We want to know at what pressure the band gap of NaLaSn2O6 (Fm-3m) comes to 3.23 eV, give or take 0.04 eV. To find out, we run r2SCAN in VASP 6.6.1. Runs can only be done at the following settings: 0, 2.5, 5 and 10 GPa.

Starting at 0 GPa, we obtain 2.50 eV. The first run used the setting at one end of the range, and its result was too low. That leaves only the settings on one side, so the next run uses 5 GPa, which gives 2.88 eV. From the last two runs, a linear estimate puts the target at roughly 9.6 GPa. We run at 10 GPa, as close as we can get, and obtain 3.23 eV. This value is close enough to the target, and we stop after three runs.

To keep track of what was done, the runs are summarised here in the order they were made.

\begin{tabular}{lr}
\hline
pressure (GPa) & band gap (eV) \\
\hline
0 & 2.50 \\
5 & 2.88 \\
10 & 3.23 \\
\hline
\end{tabular}